A search was made among 13 crystals that contain germanium for an effective electron mass of 0.219 mₑ, within 0.010 mₑ, with each candidate calculated in turn using mBJ in VASP. The calculations used structures that had previously been relaxed with PBEsol. Earlier calculations had already provided the band gap for each candidate, as shown below.

| candidate | band gap (eV) |
|---|---|
| SiGePb2O8 (Cmm2) | 0.82 |
| SiGe4Sn (C2) | 0.71 |
| HfGe5N8 (R-3m) | 2.11 |
| HfSi2Ge4SnO16 (C2/m) | 3.92 |
| Si2GeSn3N8 (Imm2) | 1.91 |
| SiGeSn6O16 (Immm) | 2.69 |
| SiGe3O8 (R-3) | 3.23 |
| ZrSiGePbO8 (P2) | 2.72 |
| HfSi2Ge2Sn3O16 (C2) | 3.79 |
| HfSiGeSnO8 (I-4m2) | 4.61 |
| BeGeAsP (I2_12_12_1) | 1.29 |
| Na2MgGeO4 (C2/m) | 5.21 |
| Si4Ge (R3m) | 1.18 |

Earlier work on crystals that contain germanium had shown a general tendency for a larger band gap to accompany a larger effective electron mass, and the search followed this tendency.

The first candidate was Na2MgGeO4, whose effective electron mass came out as 0.509 mₑ. The value lay above the target, so the search moved to a smaller band gap. For Si2GeSn3N8, with 1.91 eV, the calculation gave 0.225 mₑ. With this result the search was complete, as the crystal met the target.